Finding a crystal with the right ionisation energy among films with (100) faces

Here we search 11 films with (100) faces for one with an ionisation energy of 6.86 eV, with a tolerance of 0.10 eV. Each step is a PBE calculation in VASP for a single candidate. From earlier calculations, we already know the mean nearest-neighbour distance of each candidate. They are listed here.

<table>
<tr><th>candidate</th><th>crystal structure</th><th>film</th><th>mean nearest-neighbour distance (Å)</th></tr>
<tr><td>Mg2Zn3O5(100)</td><td>C2/m</td><td>13.6 Å</td><td>2.084</td></tr>
<tr><td>Ga5AsP4(100)</td><td>Imm2</td><td>3.9 Å</td><td>2.322</td></tr>
<tr><td>SiGeO4(100)</td><td>Cmmm</td><td>12.3 Å</td><td>1.783</td></tr>
<tr><td>Al3Ga2As5(100)</td><td>I-4m2</td><td>6.1 Å</td><td>2.471</td></tr>
<tr><td>ZrSO(100)</td><td>P4/nmm</td><td>3.6 Å</td><td>2.264</td></tr>
<tr><td>ZnGeN2(100)</td><td>Pna2_1</td><td>13.8 Å</td><td>1.879</td></tr>
<tr><td>LaTi2TaO8(100)</td><td>I-4m2</td><td>3.5 Å</td><td>1.860</td></tr>
<tr><td>YClO(100)</td><td>P4/nmm</td><td>5.9 Å</td><td>2.347</td></tr>
<tr><td>ZrO2(100)</td><td>–</td><td>9 Å, Zr at the surface</td><td>2.068</td></tr>
<tr><td>ZrHfTi2O8(100)</td><td>Imm2</td><td>10.1 Å</td><td>1.924</td></tr>
<tr><td>SnCO4(100)</td><td>I-4</td><td>9.7 Å</td><td>1.505</td></tr>
</table>

A useful pattern from earlier results: among films with (100) faces, a larger mean nearest-neighbour distance mostly comes with a lower ionisation energy. We will use this as a guide. Our first calculation is for ZnGeN2(100), with a result of 5.45 eV. To bring the value up toward the target, we try SnCO4(100), with a smaller mean nearest-neighbour distance of 1.505 Å. The result is 8.27 eV. If the mean nearest-neighbour distance and the result were linked by a straight line, the target would sit at about 1.692 Å. We choose SiGeO4(100), whose mean nearest-neighbour distance of 1.783 Å is closest, and get 8.02 eV. Too high. The next candidate should have a larger mean nearest-neighbour distance, so we take LaTi2TaO8(100), at 1.860 Å, and get 6.87 eV. This is within the tolerance of the target, so this crystal is the one we were looking for.